Here we search for the share of Pb replaced by Mg that brings the lattice parameter a of PbS (rock salt) to 5.43 Å, to within 0.04 Å. Each trial is a calculation with PET-OMAD-S in UPET 0.3.1. Only 0, 25, 50, 75 and 100 % are available as settings for the runs, and any answer must be chosen from among them.

Our first calculation, at 100 %, yields 5.18 Å. Since the first run sat at the edge of the available settings and its value was too low, all remaining candidates lie on one side. Of these, 50 % comes next, and it gives 5.62 Å. If we draw a straight line through the two most recent results, it meets the target near 72 %. We therefore run at 75 %, the closest available setting, and get 5.43 Å. The result lies within the tolerance, which means the search is finished. Reaching 5.43 Å took three runs.